# Tuning of NbAl2 (I4/mmm) toward a target volume per atom by means of the pressure

The pressure at which the volume per atom of NbAl2 (I4/mmm) reaches 16.2 Å³, within 0.1 Å³, is determined from calculations with PBEsol in the unnamed code. Runs can be carried out at 0, 3, 6 and 9 GPa and at no other settings.

The first calculation, at 3 GPa, gives 15.8 Å³. It is known that pressure lowers the volume per atom. With the value so far too low, 0 GPa was therefore calculated next, giving 16.1 Å³. The result therefore agrees with the target of 16.2 Å³ within the tolerance, so no further runs were made. In total, two runs were required.